The question was which of 13 crystals that contain magnesium has a band gap of 1.3 eV, within 0.1 eV. The band gap had to be calculated with PBEsol+D3(BJ) in GPAW for one candidate at a time. The calculations used crystal structures that had previously been relaxed with r2SCAN.

Below is the mean atomic mass of every candidate, which did not need to be calculated:

```json
[
  {"candidate": "SrMg2As2", "structure": "P-3m1", "mean atomic mass (u)": 57},
  {"candidate": "MgZn4S5", "structure": "I-4", "mean atomic mass (u)": 45},
  {"candidate": "Mg2AlGaAu4", "structure": "P-6m2", "mean atomic mass (u)": 117},
  {"candidate": "Mg2CdGeO4", "structure": "Cm", "mean atomic mass (u)": 37},
  {"candidate": "MgZnO2", "structure": "I4_1/amd", "mean atomic mass (u)": 30},
  {"candidate": "MgZn3O4", "structure": "Pm", "mean atomic mass (u)": 36},
  {"candidate": "Mg3SbAs", "structure": "Cmme", "mean atomic mass (u)": 54},
  {"candidate": "MgSb2O6", "structure": "P-42_1m", "mean atomic mass (u)": 40},
  {"candidate": "Mg6Sb3As", "structure": "R-3m", "mean atomic mass (u)": 59},
  {"candidate": "Mg2AlGaAu4", "structure": "P-3m1", "mean atomic mass (u)": 117},
  {"candidate": "MgCd2Hg3S6", "structure": "Cm", "mean atomic mass (u)": 87},
  {"candidate": "MgSiO3", "structure": "Cmcm", "mean atomic mass (u)": 20},
  {"candidate": "MgCu2GeSe4", "structure": "I-42m", "mean atomic mass (u)": 67}
]
```

Earlier results for crystals that contain magnesium show that those with a higher mean atomic mass mostly have a smaller band gap. I used this to guide the choice of candidates.

The search began with MgSb2O6, which gave 0.3 eV.

The result being too low, the next candidate was MgSiO3, which has a lower mean atomic mass (20 u). It gave 5.1 eV.

Joining the last two results by a straight line suggests a mean atomic mass of about 36 u. I took MgZn3O4 (36 u), the nearest of those left, and obtained 1.2 eV.

This crystal is therefore the one sought, found after three runs.